# Finding the biaxial strain in the (0001) plane that gives TiFeO3 (R-3) a target density

The task is to find the biaxial strain in the (0001) plane at which TiFeO3 (R-3) has a density of 4.70 g/cm³, to within 0.01 g/cm³. The calculations use PBE in VASP. Keep in mind that runs are possible only at 0, +1, +2 and +3 %.

We start at +3 % and obtain 4.65 g/cm³. The value so far is too low. Since stretching a crystal usually lowers its density, the next run uses +2 %, which gives 4.70 g/cm³. With this, we are within the tolerance of the target, and no further runs are needed.